The task is to find the pressure at which Y2PTe2S (P-3m1) has a volume per atom of 23.302 Å³. A deviation of 0.100 Å³ is allowed. Each run is a calculation with r2SCAN, done in VASP. Calculations are available only at 0, 2, 4 and 8 GPa.

The first setting is 8 GPa. The value there is 22.336 Å³. We have a value that is too low. It is known that pressure lowers the volume per atom. This points to 2 GPa as the next setting. That run gives 23.983 Å³. Draw a straight line through the last two results. It meets the target near 4.5 GPa. We run at 4 GPa, the closest setting. The result is 23.368 Å³. That is within the tolerance, and no further run is needed.

The next table sums up every run described above. The order is the order of the runs.

\begin{tabular}{lr}
\hline
pressure (GPa) & volume per atom (Å³) \\
\hline
8 & 22.336 \\
2 & 23.983 \\
4 & 23.368 \\
\hline
\end{tabular}